**Finding the biaxial strain in the (100) plane that gives VCoSi (Pnma) the wanted volume per atom**

The question here is what biaxial strain in the (100) plane brings the volume per atom of VCoSi (Pnma) to 11.916 Å³, to within 0.008 Å³. Calculations with CHGNet 0.3.0 in the chgnet package answer it. The runs are limited to the following settings: -3, -2, -1 and 0 %.

At 0 % the result is 12.029 Å³. Stretching a crystal usually gives it more volume. Given that the value is too high, -2 % is the sensible next setting, and it gives 11.921 Å³. Good enough. The search ends here, after two runs in total.